## Adjustment of the biaxial strain in the (001) plane to reach a chosen density of states near the Fermi level for Ba2HfRuO6 (P4/mmm)

For Ba2HfRuO6 (P4/mmm), we look for the biaxial strain in the (001) plane giving a density of states near the Fermi level of 0.450 states/eV per atom, accepting results within 0.004 states/eV per atom. The calculations use LDA in Quantum ESPRESSO 7.5. Structural relaxation was carried out separately, using r2SCAN, before the properties were calculated. The permitted settings are fixed at -1.6, -0.8, 0, +0.8 and +1.6 %, and no other values can be requested.

The first run, at 0 %, gives 0.462 states/eV per atom. This is too high, and one run does not show which way to go, so a second run is made at -1.6 %. It gives 0.431 states/eV per atom. Drawing a straight line through the two most recent points suggests about -0.62 %. The closest setting that can be used is -0.8 %, yielding 0.451 states/eV per atom. The result is close enough to 0.450 states/eV per atom, and the search stops here after three runs.